## A worked example: setting the lattice parameter a of AlN (single layer) through the share of Al replaced by Ga

In this example we ask at which share of Al replaced by Ga the lattice parameter a of AlN (single layer) reaches 3.195 Å, within 0.004 Å. We answer the question with calculations using PBE in Quantum ESPRESSO. It should be kept in mind that runs are possible at 0, 25, 50, 75 and 100 % and at no other settings.

At 0 %, the calculated value is 3.129 Å. With the first run at an end of the range and its result too low, the remaining candidates lie on one side. 50 % is run next and gives 3.172 Å. A linear estimate from the last two runs places the target near 77 %. The closest setting we can use is 75 %, and there the result is 3.192 Å. The result meets the target of 3.195 Å within the tolerance, and no further runs are needed.